We look for the biaxial strain in the (001) plane at which Si5Ge4SnC2 (Pm) has a density of 4.528 g/cm³, within 0.004 g/cm³, and run PBEsol calculations in GPAW to find it. A run is possible at -1.5, -1, -0.5 and 0 %, and at no setting in between or beyond.

Starting at 0 %, the calculation gives 4.498 g/cm³. Because the value is too low and stretching a crystal usually lowers its density, the search chooses -0.5 % next. That run returns 4.527 g/cm³. With this result inside the tolerance, the search is complete.